At which biaxial strain in the (100) plane does the volume per atom of FeCoPt (C2/m) reach 13.06 Å³, within 0.02 Å³? We answer this with a series of PBEsol calculations in GPAW. Because the runs could be performed only at 0, +1, +2 and +3 %, the search for the wanted value is restricted to these settings.

We begin at 0 %, which yields 12.58 Å³. The value so far was too low. Because stretching a crystal usually gives it more volume, the next run used +2 %, which gave 12.89 Å³. A straight line through the last two runs reaches the target at about +3.1 %. The nearest available setting is +3 %, which gives 13.05 Å³. The value is therefore acceptable, and the search concludes after three runs in total.